Here the goal is a density of states near the Fermi level of 0.35 states/eV per atom for MgInNi2 (I4/mmm), within 0.01 states/eV per atom, and the setting to vary is share of Ni replaced by Li. All runs use PBE in Quantum ESPRESSO. The available runs are at 0, 25, 50, 75 and 100 %, and computing at any other setting was not possible.

First try: 0 %, which gives 0.59 states/eV per atom. With the first run at the end of the range already too high, the search could only move one way. Running 50 % gave 0.41 states/eV per atom. Drawing a straight line through the last two points puts the target near 67 %. At 75 %, the closest setting available, the result is 0.35 states/eV per atom. With that, the target is met within tolerance and no further runs are needed.